The aim is to find the biaxial strain in the (0001) plane giving RbScO2 (P6_3/mmc) an effective electron mass of 0.607 mₑ, accurate to 0.006 mₑ. Each run is a PBE calculation in the unnamed plane-wave code. The set of possible runs is fixed: -4.5, -3, -1.5 and 0 %.

At 0 %, the first value obtained is 0.693 mₑ. The first run used the setting at one end of the range, and its value came out too high. That leaves only the settings on one side, so -3 % is tried next. It gives 0.619 mₑ. The result moved towards the target without reaching it, so -4.5 %, further along, is next. It yields 0.590 mₑ. The target of 0.607 mₑ sits between the values for the adjacent settings -4.5 % and -3 %, and neither lies within the tolerance. The search therefore stops with no setting found. The best of the two is -3 %, at 0.619 mₑ, and linear interpolation suggests the target would be reached at about -3.6 %.